At which pressure does AlB3N4 (P-6m2) reach a minimum direct gap of 2.233 eV, within 0.010 eV? We settle this with PBEsol+D3 calculations done in PySCF 2.15.1. We did not relax the structures with the same method. They had been relaxed with PBE+D3(BJ) before these calculations. The setup allows runs at 0, 0.5, 1 and 1.5 GPa only, and nothing in between.

At 0 GPa, the starting point, the result is 2.303 eV. The first run already used the setting at the end of the range, and its value came out too high. Only settings on one side remain, so the next run used 1 GPa, which gave 2.156 eV. Drawing a straight line through the last two results puts the target at roughly 0.48 GPa. The next run was therefore at 0.5 GPa, the nearest available setting, and gives 2.228 eV. That result falls inside the tolerance, and the search ends after three runs.